**Search over share of O replaced by P for a given gap between filled and empty levels of MoO3 (sheet)**

For MoO3 (sheet), the share of O replaced by P is sought at which the gap between filled and empty levels equals 1.954 eV within 0.100 eV. The search uses PBEsol as implemented in VASP. It should be borne in mind that the workflow permits runs at 0, 4.17, 8.33 and 16.67 % alone.

The first run, at 16.67 %, gives 0.000 eV. Next is 8.33 %, which gives 0.627 eV. It was chosen because the first run, at an extreme of the range, gave a value below the target, so only one side of the range was left to search. The change was in the right direction but too small. A run further along, at 4.17 %, gives 0.648 eV. Still short of the target, though heading the right way, so the next run goes on to 0 %. The result is 1.947 eV. The target is reached to within tolerance, and the search ends.